# Tuning the density of Al6Ni2PtRh3 (P4mm) through the biaxial strain in the (001) plane

This search targets a density of 8.436 g/cm³ (within 0.006 g/cm³) for Al6Ni2PtRh3 (P4mm) by varying the biaxial strain in the (001) plane. All runs use r2SCAN in the unnamed code. For this question I was limited to -2.25, -1.5, -0.75 and 0 %.

The initial run at 0 % gives a value of 8.371 g/cm³. At this point my result was too low. It is known that stretching a crystal usually lowers its density, so the next setting I chose was -0.75 %, and it yielded 8.395 g/cm³. A linear estimate from the last two points gives about -2.03 %. I therefore run at -2.25 %, the nearest available setting, and get 8.451 g/cm³. Following a straight line through the last two runs, the target should lie near -1.85 %. The nearest available setting, -1.5 %, gives 8.422 g/cm³. No setting met the target. The target of 8.436 g/cm³ lies between the results for -2.25 % and -1.5 %, which are neighbouring settings, but neither result is within the tolerance. The closest is -1.5 %, with 8.422 g/cm³. A linear interpolation between the two suggests the target would be reached at about -1.86 %.